**Adjusting the pressure to reach a required volume per atom of In2Ge2O7 (C2/m)**

The aim is to find the pressure that brings the volume per atom of In2Ge2O7 (C2/m) to 13.004 Å³, with a tolerance of 0.050 Å³. Runs were done with PBE in VASP 6.6.1. Apart from 0, 2.5, 5, 7.5 and 10 GPa, no settings are accessible to the runs.

Starting at 0 GPa, the result is 13.491 Å³.

The value so far is too high. Since pressure lowers the volume per atom, the next run uses 5 GPa, which gives 13.001 Å³.

The target of 13.004 Å³ is thus met within tolerance, and the search stops here.